### Search over strain along [11-20] under uniaxial stress for a given uniaxial stress of MgZn2Cd3O6 (P31m)

The question is at which strain along [11-20] under uniaxial stress the uniaxial stress of MgZn2Cd3O6 (P31m) comes to -0.33 GPa, within 0.08 GPa. The runs use r2SCAN+D3(BJ)-ATM in the unnamed plane-wave code. Calculations can be done at -1, -0.5, +0.5 and +1 % and at no other setting.

First run at +1 %. Result: 0.79 GPa. Result so far: too high. From physics, more stretching needs more tensile stress. The search therefore continues with +0.5 %, which gives 0.39 GPa. Drawing a straight line through the last two results points to about -0.40 %. The next run is at -0.5 %, the nearest possible. It gives -0.38 GPa. This is close enough. The search stops.